Runs with MACE-MPA-0 in MACE 0.3.16 are used to find the biaxial strain in the (0001) plane at which ZnSnO3 (R32) reaches a density of 6.581 g/cm³. A deviation of up to 0.010 g/cm³ is accepted. Runs are possible only at -2, -1, 0, +1 and +2 %.

We start at 0 %. The result is 6.508 g/cm³. The current value is too low. The next setting follows from physics, because stretching a crystal usually lowers its density. We choose -2 %. It yields 6.658 g/cm³. The last two runs, joined by a straight line, hit the target near -1.0 %. The closest available setting is -1 %, which gives 6.583 g/cm³. This falls within the tolerance of the target value, 6.581 g/cm³. The search ends after three runs.